Among 14 crystals that contain potassium, one with a band gap of 5.0 eV, within 0.2 eV, was searched for by calculating candidates one by one with mBJ in VASP. Each structure had been relaxed with PBEsol before the present calculations.

Known values of the mean atomic mass for all candidates are given in the following table.

```
candidate                 mean atomic mass (u)
K2PdF6 (Fm-3m)                              33
KLaSn2O6 (I-42m)                            51
KNaNb2O6 (R3)                               34
KTi2BiO6 (P4/mmm)                           44
K2S (antifluorite)                          37
CsK3Se6 (Cm)                                72
K2GeF6 (P-3m1)                              29
KTaO3 (cubic perovskite)                    54
CsK3Ag4O4 (Imm2)                            62
K2Se (antifluorite)                         52
KCdF3 (cubic perovskite)                    42
CsK3S6 (Cm)                                 44
KYPb2O6 (I-42m)                             64
KMgH3 (cubic perovskite)                    13
```

Guided by earlier results for crystals that contain potassium, candidates were chosen on the basis that a higher mean atomic mass mostly goes with a smaller band gap among them.

1. Starting with CsK3Se6, we obtain a band gap of 1.3 eV.
2. With the value below the target, we turned to KTi2BiO6, whose mean atomic mass is lower at 44 u, giving 2.9 eV.
3. Next, K2GeF6 was chosen for its lower mean atomic mass of 29 u, since the previous value was too low. It yields 9.3 eV.
4. From the last two results, a straight line meets the target at a mean atomic mass of roughly 39 u. Among those left, K2S is nearest with 37 u, and its result is 5.1 eV.

No other candidates were needed, because this crystal meets the target of 5.0 eV within the tolerance.